At what thickness of a film with (110) faces does the minimum direct gap of ZnSe (zinc blende) come to 1.79 eV, within 0.01 eV? Calculations with PBEsol in GPAW 26.7.0 answer this. The computed data cover only the settings 6, 8, 10 and 12 Å.

At 12 Å the result is 1.72 eV.

The next run uses 10 Å and gives 1.79 eV. It lies on the only remaining side, because the first run, at an extreme setting, was too low.

As this lies within the tolerance, no further runs are needed. The search took two runs.